The search looks among 16 crystals that contain vanadium for one with a formation energy of -1.64 eV/atom ± 0.06 eV/atom. Candidates are calculated one by one with PBEsol in GPAW 26.7.0.

Values of mean nearest-neighbour distance from earlier calculations are available for all candidates and are shown in the following table.

| candidate | structure | mean nearest-neighbour distance (Å) |
|---|---|---|
| Zr2VRu3Si3 | Amm2 | 2.51 |
| NbV | CsCl type | 2.71 |
| TaV2C3 | P-62c | 2.14 |
| VPtSi | P6_3/mmc | 2.50 |
| TiVSi2 | Immm | 2.52 |
| NbVCS | R3m | 2.21 |
| Ta2VN3 | P-6m2 | 2.15 |
| TaVS5 | Pm | 2.29 |
| YVAl6 | I4mm | 2.75 |
| ZrV2PbO6 | Fm-3m | 2.06 |
| Hf4Ta5VSi6 | P3 | 2.61 |
| VSnO2 | R-3m | 2.10 |
| V2MnCo | P4/mmm | 2.46 |
| VMoN2 | Pmma | 2.09 |
| NbVC | P3m1 | 2.08 |
| Ta2Nb3VN6 | P3m1 | 2.18 |

Among crystals that contain vanadium, a larger mean nearest-neighbour distance has mostly gone with a higher formation energy in earlier results, and the search uses this as a guide.

1. The first candidate is ZrV2PbO6, with a formation energy of -2.01 eV/atom.
2. Since the value is below the target, the next candidate has a larger mean nearest-neighbour distance: NbVCS at 2.21 Å, giving -0.82 eV/atom.
3. The last two results, on a straight line, place the target near a mean nearest-neighbour distance of 2.11 Å. We take VSnO2, the closest of the rest at 2.10 Å, and obtain -1.67 eV/atom.

With this result the crystal in question is found, after three runs.